16 crystals of space group C2/m. Looking for a volume per atom of 14.769 Å³ (within 0.700 Å³). One calculation per candidate, PET-OMAD-S+D3(BJ) in UPET.

Table of candidates with their known mean atomic mass:

```
candidate,mean atomic mass (u)
TaAs2,110.26
HfSi3O8,32.56
Sc2GaInN4,41.31
Ge3SnO8,38.72
Li2AlGaO4,21.82
AlCl3,33.33
CaMg2Cl6,33.49
Sc5AlN6,27.98
Bi4Te3S3,131.49
Y2Sc3GaN6,38.87
Sb4Te3Se3,110.68
Sc4AlInN6,33.81
Al2O3,20.39
Mg2Sn3O8,40.98
Sc2GaIn3N6,49.01
LuNbO4,55.31
```

Among crystals of space group C2/m, earlier results link a higher mean atomic mass to a larger volume per atom in most cases. The choice follows this.

Run 1 is Sb4Te3Se3. Its volume per atom comes out at 27.223 Å³. Over target, so lower mean atomic mass next. Candidate Sc2GaIn3N6, mean atomic mass 49.01 u. Result: 11.337 Å³. Linear estimate for mean atomic mass: 62.33 u. LuNbO4 is closest among those left, with 55.31 u. Value 14.593 Å³. This is the one. We stop here.